### Share of Cd replaced by Zn required for a given density in CdO (rock salt)

The share of Cd replaced by Zn giving a density of 7.9 g/cm³ ± 0.1 g/cm³ for CdO (rock salt) is sought. Runs are made with r2SCAN in the unnamed code. No settings other than 0, 25, 50, 75 and 100 % can be run.

Run 1, at 100 %: 7.0 g/cm³. The first run was made at an end of the available range and gave a value that was too low, so only settings on one side remain. 75 % was run next and gave 7.2 g/cm³. Further in the same direction, at 50 %, a value of 7.5 g/cm³ is found. By a straight line through the two latest results, the target lies at about 17 %. The run at 25 %, nearest to it, gives 7.9 g/cm³. This is within the tolerance, and the search ends.